## Finding the right pressure for the density of KSbF6 (P4_2/mcm)

Our aim was to tune the pressure until the density of KSbF6 (P4_2/mcm) came within 0.05 g/cm³ of 3.63 g/cm³. All runs were done in SIESTA 5.4.2 with WC. Our choice was restricted to the settings we could actually run, which were 0, 2.5, 5 and 10 GPa.

We started at 5 GPa and got 3.84 g/cm³. Since pressure raises the density and our value was too high, it made sense to try 0 GPa next. That run gave 3.24 g/cm³.

A straight line through the last two runs reaches the target at about 3.2 GPa. The nearest setting we can use is 2.5 GPa, and it gives 3.61 g/cm³. We stopped here, since this result is within the tolerance. In total the search took three runs.